Tuning the mean nearest-neighbour distance of HfTi3O8 (P2/m) by adjusting the biaxial strain in the (001) plane

The aim here is to find the biaxial strain in the (001) plane at which HfTi3O8 (P2/m) has a mean nearest-neighbour distance of 1.970 Å, give or take 0.001 Å, using calculations with PBEsol in VASP. The choice is limited, as the calculations can be carried out only at -1.5, -1, -0.5 and 0 %.

The opening run is made at -0.5 % and returns 1.967 Å. At this point the value is too low. It is well established that stretching a crystal usually moves its atoms apart, so 0 % is the sensible next step. It gives 1.970 Å. Close enough to the target of 1.970 Å, that result ends the search.